### The minimum direct gap of Bi2O3 (Pccn) as a function of biaxial strain in the (100) plane

At what biaxial strain in the (100) plane would the minimum direct gap of Bi2O3 (Pccn) reach 3.30 eV, within 0.01 eV? Calculations with HSE06@PBE in GPAW were used to find out. Before these calculations, the crystal structures had been relaxed with PBEsol. Only a fixed set of settings was available for the simulations: -1, -0.5, 0, +0.5 and +1 %.

Starting at 0 %, the calculation returned 3.32 eV. The first value was too high. Without knowing which way to move, we ran a second calculation at +1 %, which gave 3.36 eV. A linear estimate from the last two runs put the target near -0.50 %, so the run was made at -0.5 %, the closest setting available. It gave 3.30 eV. That was close enough to 3.30 eV, and the search ended after three runs.